Adjusting the share of Si replaced by Ge to obtain a chosen density for Si3N4 (Fd-3m)

This study searches for the share of Si replaced by Ge that brings the density of Si3N4 (Fd-3m) to 3.961 g/cm³, to within 0.100 g/cm³, using PBEsol calculations in VASP. Only the settings 0, 16.7, 50, 83.3 and 100 % were available for the runs.

The first run, at 16.7 %, gives 4.498 g/cm³. As the result is too high and the direction of change is not yet known, we try 83.3 % next and obtain 6.180 g/cm³. The direction of the last step was wrong. Going to 0 %, on the other side, gives 4.009 g/cm³. This is within the tolerance of the target, so the search ends here.

Each run mentioned above appears in the table that follows, in the order in which it was performed.

```
share replaced (%)  density (g/cm³)
16.7                          4.498
83.3                          6.180
0                             4.009
```